## Finding the biaxial strain in the (0001) plane that gives NaCNO (R3m) a chosen effective hole mass

The question: at which biaxial strain in the (0001) plane does the effective hole mass of NaCNO (R3m) reach 2.404 mₑ, within 0.010 mₑ? Calculations with r2SCAN in GPAW 26.7.0 answer it. Runs are available only at -1, 0, +1 and +2 %.

At 0 %, the first run yields 2.381 mₑ. The value lies below the target. One point does not fix the direction. So we try +2 % next, which gives 2.480 mₑ. The results at 0 % and +2 % bracket the target. We try +1 %, which lies between them. The result is 2.433 mₑ. The target, 2.404 mₑ, falls between the results for 0 % and +1 %. These two settings are neighbours. Neither run comes within the tolerance. 0 % is closest, with 2.381 mₑ. Linear interpolation puts the target at about +0.4 %.